The aim was to find, among 8 crystals of space group P2, one whose band gap is 3.03 eV to within 0.20 eV. I used PBEsol in GPAW 26.7.0 and calculated one candidate at a time. The structures used here were relaxed beforehand with r2SCAN.

The known mean atomic mass of the candidates is as follows.

| candidate | mean atomic mass (u) |
|---|---|
| Cu5Au5Sn2 | 128.33 |
| TiV2WO8 | 38.47 |
| HfSiGeO6 | 41.69 |
| CuAu3Sn2Sb2 | 141.92 |
| MgCdW2O8 | 52.70 |
| TaNbIn2O8 | 52.62 |
| TiSiGeO6 | 27.18 |
| ZrSiGeO6 | 31.99 |

I relied on a trend seen in earlier results for crystals of space group P2: where the mean atomic mass is higher, the band gap mostly falls. For the first candidate, ZrSiGeO6, the band gap is 4.53 eV. The result lies above the target, so the next candidate was MgCdW2O8, with a higher mean atomic mass of 52.70 u. Its result is 2.93 eV. This is the crystal sought, with a value that matches 3.03 eV within the tolerance.